Transverse speed of sound across crystals that contain magnesium: progress toward a match

We have been working through 12 crystals that contain magnesium to find one with a transverse speed of sound of 3.10 km/s, within 0.06 km/s, by calculating the transverse speed of sound of each candidate in turn with PET-OMAD-S in UPET.

Below, each candidate appears with its mean atomic mass, which was available from the outset.

| candidate | structure | mean atomic mass (u) |
|---|---|---|
| MgNi3B | Pm-3m | 42.2 |
| MgHgTe2 | I-42d | 120.0 |
| Ca2MgC3N6 | C2/m | 18.7 |
| Mg3BeSe4 | P-43m | 49.7 |
| Mg2HgS3 | P3m1 | 57.6 |
| MgPb2Se3 | P-3m1 | 112.6 |
| MgCuS2 | C2/m | 38.0 |
| Mg4TiN4 | P-43m | 22.3 |
| MgZn3Se4 | Cm | 67.0 |
| Na2Mg3P2S | P4/mmm | 26.6 |
| LiMgSn | P6_3/mmc | 50.0 |
| Mg3P2 | P-3m1 | 27.0 |

Since earlier work on crystals that contain magnesium found that a higher mean atomic mass usually accompanies a lower transverse speed of sound, the candidates were chosen with this in mind.

Our starting point was Mg2HgS3, for which the calculation gave 1.98 km/s.

With the value below the target, we moved to Mg4TiN4, whose mean atomic mass of 22.3 u is lower, and found 5.02 km/s.

From a linear estimate based on the last two results we expected the target near a mean atomic mass of 44.6 u, so we took MgNi3B, the closest remaining candidate at 42.2 u, and obtained 3.14 km/s.

The target of 3.10 km/s is therefore met by MgNi3B, with a value of 3.14 km/s, and three runs were needed to find it.